## Which biaxial strain in the (111) plane gives SrZrO3 (cubic perovskite) the wanted minimum direct gap

This search looks for the biaxial strain in the (111) plane at which the minimum direct gap of SrZrO3 (cubic perovskite) comes to 3.6 eV, within 0.1 eV, using PBEsol in VASP. Only the settings 0, +1, +2 and +3 % are available for runs.

The search begins at +1 %, with a result of 3.4 eV. This is too low, and one run does not show which way to move, so the second run goes to 0 %. It gives 3.6 eV. This value falls within the tolerance, and the search concludes.